The aim is to find, among 12 crystals that contain tungsten, a crystal whose formation energy is within 0.020 eV/atom of −0.548 eV/atom. Each candidate is calculated in turn with PBE+D3(BJ) in GPAW 26.7.0.

Values of volume per atom for all candidates, taken from earlier calculations, are as follows.

| candidate | volume per atom (Å³) |
|---|---|
| W2Mo2TeSe7 (P3m1) | 20.231 |
| TiWSe2S2 (P3m1) | 19.065 |
| TiW3SeS7 (P3m1) | 17.833 |
| NbW3Se4S4 (P3m1) | 18.836 |
| Ta2PtWSe8 (P3m1) | 20.665 |
| NbWSe2S2 (Pm) | 19.243 |
| WMoSe2S2 (Pm) | 18.563 |
| NbWMo2Se8 (Pmm2) | 19.974 |
| TaWTe2S2 (P-6m2) | 21.081 |
| TaWSe2S2 (P3m1) | 19.265 |
| W2Mo2SeS7 (Pm) | 17.590 |
| W3SnTe3Se5 (Pm) | 23.138 |

For crystals that contain tungsten, earlier results indicate that the formation energy is mostly higher where the volume per atom is larger. This guides the choice. For the first candidate, TiW3SeS7, the formation energy is −0.984 eV/atom. The value falls short of the target, so Ta2PtWSe8, with a larger volume per atom of 20.665 Å³, comes next and gives −0.506 eV/atom. The straight line through the last two results reaches the target near a volume per atom of 20.416 Å³. The nearest candidate left is W2Mo2TeSe7 (20.231 Å³), with −0.552 eV/atom. The search therefore ends here, with this crystal as the one sought.